Finding the strain along [111] under uniaxial stress that gives LaFe4P12 (Im-3) a chosen mean nearest-neighbour distance

The target is a mean nearest-neighbour distance of 2.289 Å for LaFe4P12 (Im-3), with a tolerance of 0.001 Å. We vary the strain along [111] under uniaxial stress and calculate each setting with PBE in GPAW. For this question the available settings are -2.4, -1.6, -0.8 and 0 %. Intermediate values cannot be run.

Our starting point is -0.8 %, which gives 2.296 Å.

The result so far is too high, and stretching a crystal usually moves its atoms apart. On that basis the search continues with -2.4 %, which returns 2.283 Å.

From the last two runs, a linear estimate gives about -1.66 %. At -1.6 %, the nearest available setting, the result is 2.289 Å.

That is close enough to the target of 2.289 Å, and the search stops after three runs.